Which of 15 crystals of space group P2 has a band gap of 3.64 eV, within 0.10 eV? We calculate the band gap for one candidate at a time with HSE06 in VASP. The calculations start from structures that had already been relaxed with PBE+D3(BJ).

The table below lists the known mean atomic mass of each candidate.

```
candidate,mean atomic mass (u)
ZrHfI8,128
HfSnF8,45
HfTiBr8,87
ScTaCl8,51
TiBr2Cl2,56
Al2AsPSe4S4,50
HfSnI8,131
ScNbCl8,42
HfTiBr6Cl2,78
TiBr3Cl,65
ZrTiI8,115
HfTiI8,124
HfSnCl8,58
ZrHfCl8,55
ZrTiCl8,42
```

Previous results for crystals of space group P2 point to a simple trend, in which those with a higher mean atomic mass mostly have a smaller band gap. The choice of candidates follows this trend.

We start with ZrHfI8, which gives 2.62 eV.

The result is below the target, so we pick a crystal with a lower mean atomic mass. HfTiBr8, at 87 u, gives 2.81 eV.

The value is too low. TiBr3Cl has a lower mean atomic mass, namely 65 u, so it comes next, giving 2.84 eV.

Since this falls short, the next candidate should have a lower mean atomic mass. We take HfSnF8, with 45 u, and get 6.24 eV.

From the last two results, a straight line reaches the target at a mean atomic mass of about 60 u. We take HfSnCl8 (58 u), the nearest remaining candidate, and get 3.73 eV.

This crystal meets the target of 3.64 eV within the tolerance, which ends the search after five runs.